For Pt2Sn2SeS7 (Cm), we look for the strain along [100] under uniaxial stress at which the effective hole mass comes to 0.545 mₑ, allowing 0.008 mₑ either way. We use PBE+D3(BJ) in VASP for each calculation. Only the settings -3, -1.5, 0, +1.5 and +3 % can be used for the runs, so we have to pick from this list.

Our first run is at 0 %. It gives 0.583 mₑ. The result is too high, but a single run does not show which way to move. A second run at −1.5 % gives 0.543 mₑ. That is close enough to the target of 0.545 mₑ, so the search stops here after two runs. An interpolation between the runs puts the exact value of 0.545 mₑ at about −1.42 %.